For Ti3WC4 (R-3m), which biaxial strain in the (0001) plane gives a mean nearest-neighbour distance of 2.187 Å, within 0.002 Å? Each run is a PET-OMat-S calculation in UPET 0.3.1. Runs can be made only at -2, -1, 0, +1 and +2 %. Settings in between cannot be run.

Start at 0 %. Result: 2.167 Å.

Because stretching a crystal usually moves its atoms apart and the current value is too low, the next setting to try is +2 %. This yields 2.186 Å. The target was 2.187 Å. This result is within the tolerance, so the search ends.